Our aim was to find a candidate among 10 crystals of three elements with a transverse speed of sound within 0.10 km/s of 4.53 km/s. The calculations were done one crystal at a time in MACE with MACE-MPA-0.

We start from the volumes per atom of the candidates, which were calculated before:

| candidate | structure | volume per atom (Å³) |
|---|---|---|
| ScAsO4 | Cmmm | 11.0 |
| TiSiO4 | I4_1md | 9.3 |
| YGa5N6 | Cm | 12.6 |
| SnSiO4 | C222_1 | 17.9 |
| LaInAu | P-62m | 26.0 |
| In5As4P | Imm2 | 29.0 |
| GaRu3Ge2 | P6/mmm | 16.9 |
| SnSO | Imma | 19.1 |
| Lu4S3O3 | Pm | 18.4 |
| MgZnSe2 | P6_3mc | 25.5 |

Earlier results for crystals of three elements show that those with a larger volume per atom mostly have a lower transverse speed of sound. We used this to guide which candidate to try. We started with Lu4S3O3, which gives 1.99 km/s. Since this is too low, the next candidate should have a smaller volume per atom. We chose TiSiO4 (9.3 Å³) and got 5.82 km/s. A linear estimate based on the last two results gives a volume per atom of about 12.4 Å³. Of the remaining crystals, YGa5N6 is closest at 12.6 Å³, and its result is 2.91 km/s. A straight line through the last two results puts the target at a volume per atom of about 10.8 Å³. Of the candidates left, ScAsO4 comes nearest (11.0 Å³), and it gives 4.48 km/s. This crystal fits the target of 4.53 km/s, and the search ends after four runs.